# The minimum direct gap of PbTe (rock salt) versus the biaxial strain in the (001) plane, and where it meets the target

Using PBEsol in VASP, I searched for the biaxial strain in the (001) plane at which PbTe (rock salt) has a minimum direct gap of 0.570 eV, within 0.010 eV. Runs were only possible at -3, -1.5, 0, +1.5 and +3 %, so the answer is limited to those points.

The first run, at 0 %, gives 0.650 eV.

To see which way to go from a value that is too high, a second run at −1.5 % is needed. It gives 0.569 eV. That is within tolerance of the target, so the search stops here.